**Steering HfI2F2 (Cmmm) towards a target effective hole mass through the pressure**

We set out to find which pressure gives HfI2F2 (Cmmm) an effective hole mass of 0.720 mₑ, within 0.005 mₑ, by calculating with vdW-DF-C09 in SIESTA. The choice is limited, as the calculations can be carried out only at 0, 0.5, 1 and 1.5 GPa.

We begin at 1 GPa, which yields 0.645 mₑ.

The value falls short of the target. With only one point, the direction is not yet clear, so we try 0.5 GPa next, which yields 0.680 mₑ.

On a straight line through the last two points, the target falls at about −0.07 GPa. The closest setting we can use is 0 GPa, and it yields 0.720 mₑ.

That meets the target: at 0 GPa, the result is 0.720 mₑ, close enough to 0.720 mₑ, after three runs.